### Tuning the volume per atom of K2NiAs2 (Cmcm) through the biaxial strain in the (100) plane

The task was to set the biaxial strain in the (100) plane so that K2NiAs2 (Cmcm) had a volume per atom of 24.7 Å³, within 0.1 Å³. Calculations with LDA in VASP 6.6.1 answered it. The answer had to come from runs at -2.4, -1.2, 0, +1.2 and +2.4 %. Those were the only settings allowed.

The first run was at 0 %. It gave 24.3 Å³. We had a value that was too low. The physics was clear: stretching a crystal usually gives it more volume. So +1.2 % came next. Its result was 24.7 Å³. This lay within the tolerance of the target, so we stopped.